The question is simple: for which biaxial strain in the (0001) plane does the density of CdZnS2 (P3m1) come to 4.580 g/cm³, within a margin of 0.010 g/cm³? Calculations with LDA in SIESTA supply the answer. Any answer has to come from a short list, since runs are available at -2, -1, 0, +1 and +2 % and nowhere in between.

Starting at 0 %, we obtain 4.683 g/cm³.

At this point the value is too high. It is well established that stretching a crystal usually lowers its density, so +1 % is the sensible next step. It gives 4.629 g/cm³.

On a straight line through the last two points, the target falls at about +1.9 %. The closest setting we can use is +2 %, and it yields 4.576 g/cm³.

Close enough to the target of 4.580 g/cm³, that result ends the search.